Searching among films that contain lutetium for a target work function

The question in this part is which of 12 films that contain lutetium has a work function of 3.70 eV, within 0.05 eV, where the work function is calculated for one candidate at a time with PBEsol in the unnamed plane-wave code. For each of the candidates, the mean nearest-neighbour distance had already been calculated previously, and the values are listed below.

```
candidate              crystal structure                     film  mean nearest-neighbour distance (Å)
La3Lu2Pt10Si5Ge5(010)                  –  11 Å, Lu at the surface                               2.5585
Lu3InN4(010)                        C2/m                    5.0 Å                               2.1853
Lu4Zn2CuIr(10-10)                   R-3m                    4.1 Å                               2.7152
Th3LuSi2Ge2(010)                       –  12 Å, Lu at the surface                               2.8294
Ba2LuCu3O6(101)                   P4/mmm                   10.9 Å                               2.0192
LuS(10-10)                     NiAs type                   15.7 Å                               2.6622
LuNi4P2(001)                    P4_2/mnm                    5.3 Å                               2.2789
LaLu(11-20)                      WC type                    8.9 Å                               3.4129
LuZrS2(001)                            –  11 Å, Zr at the surface                               2.5990
Lu3Y2(0001)                            –   13 Å, Y at the surface                               3.3537
ThLuAl6(11-20)                     P-6m2                   12.6 Å                               2.8035
LuZr(010)                             Cm                    4.9 Å                               3.0316
```

For films that contain lutetium, earlier results indicate that a larger mean nearest-neighbour distance usually goes together with a smaller work function. This helped in deciding which candidate to try.

The first candidate is Lu3Y2(0001), whose work function comes out as 3.41 eV. The result is too low, which points to a smaller mean nearest-neighbour distance. The next candidate is therefore LuZr(010), with a mean nearest-neighbour distance of 3.0316 Å, and it gives 3.11 eV. This does not fit the rule of thumb, since the result for LuZr(010) is further from the target, which means that more than the mean nearest-neighbour distance is involved, and the search continues. Since the result is too low, I chose a crystal with a smaller mean nearest-neighbour distance next, namely La3Lu2Pt10Si5Ge5(010) (2.5585 Å), and it gives 4.49 eV. Drawing a straight line through the last two results, the target would be reached at a mean nearest-neighbour distance of about 2.8293 Å, so the nearest remaining candidate, Th3LuSi2Ge2(010) (2.8294 Å), was calculated next and gives 3.69 eV. This meets the target of 3.70 eV within the tolerance, so the search ends with this crystal after four runs.